**Setting the pressure to hit a target mean nearest-neighbour distance for ScB2 (P6/mmm)**

I looked for the pressure at which ScB2 (P6/mmm) has a mean nearest-neighbour distance of 2.0104 Å, within 0.0030 Å. The runs used LDA in SIESTA. The calculations can only be done at 0, 5, 10, 15 and 20 GPa, so those are the values to pick from.

At 0 GPa, the result was 2.0238 Å. The value so far is too high. We know that pressure usually brings the atoms closer together. So I tried 10 GPa next. It gives 1.9960 Å. Drawing a straight line through the last two points gives about 4.8 GPa. The closest I could run was 5 GPa, which gave 2.0091 Å. This lies within the tolerance of the target. The search took three runs.